What we set out to find was the strain along [001] under uniaxial stress that brought the density of Ba2LuCu3O6 (P4/mmm) to 6.68 g/cm³ within 0.01 g/cm³, using PW91 calculations in SIESTA. Only the settings 0, +0.8, +1.6 and +2.4 % are admissible for the calculations.

At 0 %, the starting point, the calculation gave 6.76 g/cm³. At this point the value was too high. We knew that stretching a crystal usually lowers its density, so we moved to +0.8 %, which gave 6.72 g/cm³.

Joining the last two results with a straight line pointed to about +1.60 % for the target. The run at +1.6 %, the nearest available setting, gave 6.68 g/cm³. That was within the tolerance, so we stopped there.